We look for the pressure at which NbMoN2 (P-3m1) has a mean nearest-neighbour distance of 2.179 Å, within 0.001 Å. The runs use r2SCAN in VASP 6.6.1. Calculations exist for 0, 5, 10 and 15 GPa and for no other settings.

Starting at 0 GPa yields 2.190 Å. The value so far is too high. Since pressure usually brings the atoms closer together, the next setting is 10 GPa. It gives 2.170 Å. A straight line through the last two points gives about 5.5 GPa. The nearest available setting is 5 GPa. It yields 2.179 Å. That matches 2.179 Å within the tolerance, and the search is done.